Target: an in-plane stress of 8.01 GPa ± 0.90 GPa for Mg2ZnO3 (P-3m1). The setting varied is biaxial strain in the (0001) plane, and each run is a rigid-ion Morse calculation in LAMMPS. The available settings are limited to -2.4, -1.2, +1.2 and +2.4 %.

At +1.2 %, the starting point, the result is 4.11 GPa.

The value so far is too low. Since more stretching needs more tensile stress, the next run used +2.4 %, which gave 7.81 GPa.

The result falls within the tolerance, which completes the search.